Which pressure gives PbTiO3 (cubic perovskite) a band gap of 1.592 eV, within 0.005 eV? Runs with PBE in VASP settle it. The available settings are 0, 4, 8, 12 and 16 GPa, and no others can be run.

The search starts at 16 GPa, with a result of 1.533 eV.

Starting at the extreme setting left a value that is too low. Every remaining setting lies on one side. The next run uses 12 GPa and gives 1.562 eV.

A straight line through the two latest runs points to about 7.9 GPa. The run at 8 GPa, closest to it, gives 1.590 eV.

That result is close enough to 1.592 eV. The search stops after three runs.